### Solution: choosing the biaxial strain in the (010) plane that gives Ni5PtSi4Ge2 (Pm) its wanted density

The task is to find the biaxial strain in the (010) plane at which Ni5PtSi4Ge2 (Pm) has a density of 8.43 g/cm³, within 0.01 g/cm³. The runs use PBEsol in VASP. At settings other than -1.5, 0, +1.5 and +3 %, no runs are possible.

The first run, at +1.5 %, gives 8.29 g/cm³. So far the result is too low, and stretching a crystal usually lowers its density. This points to -1.5 % as the next setting. It gives 8.43 g/cm³. Here the result meets the target of 8.43 g/cm³ within the tolerance, and the search is finished.